The goal is a density of 6.62 g/cm³ for SrSnO3 (cubic perovskite), within 0.02 g/cm³, by adjusting the pressure. The runs below were done with r2SCAN in VASP. Only the following settings can be run: 0, 2.5, 5 and 10 GPa.

A first run at 0 GPa comes out at 6.28 g/cm³. Here it helps to recall that pressure raises the density. The value is currently too low, so the next run uses 5 GPa and gives 6.46 g/cm³. A linear estimate based on the last two runs suggests 9.4 GPa. The closest setting is 10 GPa, and the calculation there gives 6.62 g/cm³. This result is close enough to 6.62 g/cm³, and the search ends after three runs.